To find which of 11 films that contain lead reached an electron affinity of 3.700 eV, within 0.050 eV, candidates were calculated singly with PBEsol in GPAW 26.7.0.

For each candidate, the band gap was known from previous calculations. These values are collected in the following table.

| candidate | crystal structure | film | band gap (eV) |
|---|---|---|---|
| CdPb2S3(100) | Immm | 4.0 Å | 1.85 |
| SnPbF4(001) | – | 8 Å, Sn at the surface | 3.75 |
| CdPbO2(010) | P2_1/m | 4.0 Å | 2.25 |
| PbClF(100) | P4/nmm | 8.1 Å | 3.76 |
| Si2PbC3(11-20) | P3m1 | 9.9 Å | 0.46 |
| CdSnPbTe3(11-20) | P3m1 | 4.4 Å | 0.80 |
| PbTe(010) | NiAs type | 7.7 Å | 0.50 |
| HgPb3Te3Se(010) | Amm2 | 6.1 Å | 0.58 |
| GeSnPbC(11-20) | R3m | 4.1 Å | 0.54 |
| Pb5Te3Se2(010) | C2/m | 12.6 Å | 0.82 |
| SiGe2Pb(11-20) | R3m | 4.2 Å | 0.28 |

For films that contain lead, earlier results suggested that a larger band gap usually meant a smaller electron affinity, so the search followed that lead. The first candidate was CdPbO2(010), with an electron affinity of 2.846 eV. That was too low, so the next candidate had a smaller band gap: PbTe(010), with 0.50 eV. It gave 4.202 eV. The last two points, on a straight line, placed the target at a band gap of about 1.15 eV. Among those left, Pb5Te3Se2(010) with 0.82 eV came closest. Its result was 3.677 eV. With that result, the search had found its crystal after three runs.